The question was which of 8 films that contain aluminium has an ionisation energy of 5.44 eV, within 0.04 eV. The ionisation energy had to be calculated with SCAN in VASP for one candidate at a time. The crystal structures had been relaxed beforehand with r2SCAN.

The table below lists the band gap of each candidate, as known from earlier calculations.

```
candidate         crystal structure    film  band gap (eV)
AlIn2AsP2(010)                   Cm  10.3 Å          1.357
Al2GaSb3(11-20)                P3m1   6.5 Å          0.181
Al2BAsP2(100)                  Imm2   5.5 Å          0.405
AlP(110)                zinc blende  17.4 Å          1.516
AlGa2Sb3(11-20)                P3m1   8.8 Å          0.794
Al5AsP4(100)                   Imm2   7.8 Å          1.733
TaAlO4(001)                    P2/c   9.8 Å          3.409
Al4GaAsP4(11-20)                R3m   5.8 Å          0.661
```

Among films that contain aluminium, a larger band gap has mostly gone together with a higher ionisation energy in earlier results, and this guided the search.

Starting with AlP(110), I obtained an ionisation energy of 5.97 eV. As the value was too high, I moved to AlGa2Sb3(11-20), whose band gap of 0.794 eV is smaller. It gave 4.79 eV. A linear estimate from the last two results gives a band gap of about 1.192 eV. The closest remaining candidate is AlIn2AsP2(010), with 1.357 eV, which gave 5.46 eV. This is the crystal I was looking for, so the search ends here.